The task is to find, among 12 crystals that contain magnesium, a crystal whose elastic constant C11 is 315.59 GPa, to within 10.00 GPa. Each candidate is calculated in turn with r2SCAN+rVV10 in the unnamed plane-wave code.

We begin with what is already known. Earlier calculations provide the formation energy for every candidate, and these values are collected here.

```
candidate  structure  formation energy (eV/atom)
MgGeO3           R-3                       −2.41
MgZnGe2O6         R3                       −2.12
MgZnSn2O6         R3                       −2.09
MgHf2ZnO6         R3                       −3.17
MgSiP2         I-42d                       −0.52
Mg2ZrTiO6     P4/mmm                       −2.75
BaMg4Si3      P4/mmm                       −0.35
Mg3ZnO4         R-3m                       −2.66
MgHfAl2O6     P4/mmm                       −2.97
MgSiO3           R3c                       −2.92
MgTiO3           R3c                       −3.28
MgSiAs2        I-42d                       −0.41
```

Since earlier results for crystals that contain magnesium show that a higher formation energy mostly goes with a lower elastic constant C11, we can use the formation energy to guide the choice. For the first candidate, MgSiP2, the elastic constant C11 is 130.73 GPa. That is too low, so the next candidate should have a lower formation energy: MgZnGe2O6, at −2.12 eV/atom. It gives 387.60 GPa. Too high. MgZnSn2O6, with a higher formation energy of −2.09 eV/atom, comes next. It yields 314.88 GPa. Since the result lies within the tolerance of the target, this is the crystal we were searching for.